## How I picked one of the crystals that contain tin for its volume per atom

Which of 13 crystals that contain tin has a volume per atom of 32.14 Å³, within 0.70 Å³? I worked through them one at a time with GFN1-xTB calculations in tblite. The table below gives the known mean atomic mass of each candidate.

\begin{tabular}{lrr}
\hline
candidate & structure & mean atomic mass (u) \\
\hline
Si4SnC5 & I-4 & 29.11 \\
Ge3Sn & R3m & 84.15 \\
Si7GeSn4 & Cm & 62.01 \\
SiSn9 & R3m & 109.65 \\
Si5SnC2 & Amm2 & 35.39 \\
Si5GeSnC & Cm & 42.97 \\
Si3GeSn4 & Pm & 78.97 \\
Si3Ge6Sn5 & R3m & 79.54 \\
Ge11Sn & P3m1 & 76.47 \\
Si3Ge11Sn2 & Pm & 70.04 \\
Si5SnC4 & Cm & 30.72 \\
Si5Ge2SnC4 & Pmm2 & 37.70 \\
SiSn5 & P3m1 & 103.61 \\
\hline
\end{tabular}

Earlier results for crystals that contain tin suggest that the volume per atom is mostly larger when the mean atomic mass is higher. That guided my choice.

The first candidate is Si5Ge2SnC4, and its volume per atom comes out as 14.74 Å³. The value is too low, so SiSn9 is tried next for its higher mean atomic mass of 109.65 u. It gives 32.93 Å³. A linear estimate from the last two results gives a mean atomic mass of roughly 106.53 u, so I went with SiSn5 (103.61 u), the closest left, and got 31.90 Å³. That matches 32.14 Å³, so this is the crystal I was after, found in three runs.